The strain normal to the plane of Y6ScAlN8 (C2/m) as a function of biaxial strain in the (001) plane: locating the target

For Y6ScAlN8 (C2/m), we are looking for the biaxial strain in the (001) plane that gives a strain normal to the plane of -0.287 % within 0.060 %. Each run is a PBEsol calculation in VASP 6.6.1. For now, the set of settings we can run is limited to -1, -0.5, +0.5 and +1 %.

Starting from -0.5 %, we get 0.302 %.

So far the result is too high. Since a crystal that is stretched in a plane usually gets thinner across it, we moved to +1 % next, and that gave -0.602 %.

Following a straight line through the last two runs, the target should be near +0.48 %. At +0.5 %, the nearest setting available, we get -0.302 %.

This meets the target of -0.287 % within the tolerance, and the search is finished.